Screening crystals of space group Pnma for a set minimum direct gap

Which of 13 crystals of space group Pnma has a minimum direct gap of 7.57 eV, within 0.20 eV? We calculate the minimum direct gap of one candidate at a time with PBEsol in VASP 6.6.1.

The following table collects the formation energy of each candidate, as known from earlier calculations.

| candidate | formation energy (eV/atom) |
|---|---|
| In2O3 | -1.47 |
| Ba2SnO4 | -2.30 |
| MgInBr3 | -1.28 |
| MgSnO3 | -2.14 |
| CuBiO2 | -0.77 |
| CdBiS2Cl | -0.67 |
| CaF2 | -3.92 |
| Ba2SiO4 | -3.07 |
| GaSnBO4 | -2.01 |
| MgHfO3 | -3.24 |
| ScGaO3 | -2.76 |
| CaZrS3 | -1.80 |
| SrCaGe | -0.64 |

The search draws on a trend in earlier results for crystals of space group Pnma. Those with a higher formation energy mostly show a smaller minimum direct gap.

MgInBr3 goes first, with a minimum direct gap of 2.15 eV. That is too low, so we pick a crystal with a lower formation energy: CaF2, with -3.92 eV/atom. It gives 7.67 eV. That matches the target of 7.57 eV, and the search ends after two runs.